Searching crystals that contain silicon for a target band gap

We look among 12 crystals that contain silicon for one with a band gap of 0.68 eV, to within 0.10 eV. Each candidate is calculated separately with B1WC in VASP. Before these calculations, all structures had been relaxed with r2SCAN. The mean atomic mass is already known for every candidate and is listed below.

```json
[
  {"candidate": "SiSe2", "structure": "C222_1", "mean atomic mass (u)": 62},
  {"candidate": "MgSiAs2", "structure": "I-42d", "mean atomic mass (u)": 51},
  {"candidate": "ZnSiAs2", "structure": "I-42d", "mean atomic mass (u)": 61},
  {"candidate": "GaCuSiSe4", "structure": "Aem2", "mean atomic mass (u)": 68},
  {"candidate": "Zn2Si2SbAs3", "structure": "C2", "mean atomic mass (u)": 67},
  {"candidate": "GaCuSiSe4", "structure": "I-4", "mean atomic mass (u)": 68},
  {"candidate": "Si9C", "structure": "I-4", "mean atomic mass (u)": 26},
  {"candidate": "Si9Ge", "structure": "I-4", "mean atomic mass (u)": 33},
  {"candidate": "ZnSiSbAs", "structure": "I2_12_12_1", "mean atomic mass (u)": 73},
  {"candidate": "MoSiGe", "structure": "P3_212", "mean atomic mass (u)": 66},
  {"candidate": "SiO2", "structure": "rutile", "mean atomic mass (u)": 20},
  {"candidate": "BeSiN2", "structure": "I-42d", "mean atomic mass (u)": 16}
]
```

We rely on a trend seen earlier for crystals that contain silicon: where the mean atomic mass is higher, the band gap is mostly smaller. This helps decide which candidate comes next.

The first candidate is Si9C, and its band gap comes out at 1.48 eV.

Since the value is too high, the next choice is MgSiAs2, whose mean atomic mass of 51 u is higher. It yields 1.90 eV.

MgSiAs2 went the wrong way, contrary to the rule of thumb. Clearly the mean atomic mass does not decide everything here, and we carry on. Since the value is too high, the next choice is MoSiGe, whose mean atomic mass of 66 u is higher. It yields 0.68 eV.

This crystal meets the target of 0.68 eV within the tolerance, so it is the one we were looking for, found after three runs.